## The electron affinity of Mg2PBr (R3m) as a function of thickness of a film with (11-20) faces

The question addressed is which thickness of a film with (11-20) faces brings the electron affinity of Mg2PBr (R3m) to 3.476 eV, within 0.030 eV. Answers are obtained from PBE0@PBE calculations carried out in GPAW 26.7.0. All structures were first relaxed using PBE, and the present calculations were performed on these relaxed structures. Calculations are available only at the following settings: 4.2, 8.5, 12.7 and 16.9 Å.

The search begins at 12.7 Å, where the result is 3.571 eV.

As the result exceeds the target and its dependence on the setting is not yet known, a second point is taken at 8.5 Å, which gives 3.484 eV. With this result inside the tolerance, the search is complete after two runs.